Calculations with PBE in CP2K 2026.2 are used to find the biaxial strain in the (110) plane at which the minimum direct gap of PbTiO3 (P4mm) comes to 2.843 eV, allowing a deviation of 0.005 eV. Only the settings -3.6, -2.4, -1.2 and 0 % are accessible to calculation.

The initial run is made at 0 %. It gives 2.865 eV. The first run used a setting at one end of the available range, and its result was too high. Only settings on one side therefore remain, and the next run uses -1.2 %, which gives 2.853 eV. A straight line through the last two runs reaches the target at about -2.2 %. The nearest available setting is -2.4 %, which gives 2.827 eV. For the neighbouring settings -2.4 % and -1.2 %, the results lie on either side of the target of 2.843 eV. Neither is close enough to it. A linear estimate puts the target at about -1.7 %, and the closest of the available settings is -1.2 %, which gives 2.853 eV.